Calculations at the PET-OMAD-S level in UPET were used to locate the share of In replaced by Al at which In8Sb3As2P3 (Pm) attains a lattice parameter b of 8.1718 Å, to within 0.0070 Å. Runs can be carried out only at 0, 12.5, 62.5, 87.5 and 100 %, with no intermediate settings.

The first run, at 87.5 %, gives 8.1924 Å. Being too high, this value called for a second run to establish the direction, and at 62.5 % we find 8.2853 Å. The direction proved wrong, so we continued at 100 %, on the opposite side, where the result is 8.1587 Å. Neither 87.5 % nor 100 %, which are adjacent among the available settings, brings the result within the tolerance, even though the target of 8.1718 Å lies between their results. The closest is 100 %, with 8.1587 Å. On a straight line between the two results, the target would be reached at about 95 %.